Which thickness of a film with (110) faces gives ZrHfN2 (P4/mmm) a work function of 2.78 eV, to within 0.01 eV? We find out by calculating with rVV10 in Quantum ESPRESSO. The structures we start from come out of an earlier relaxation with PBEsol, not with the method used here. Here the calculations cover 4.5, 6.8, 9 and 11.3 Å and no other settings.

At 4.5 Å, our first calculation gives 3.28 eV. Starting at an end of the range, we get a value that is too high. That leaves one direction to search in. 9 Å comes next and gives 2.78 eV. Close enough: the result sits within the tolerance, so the search ends here.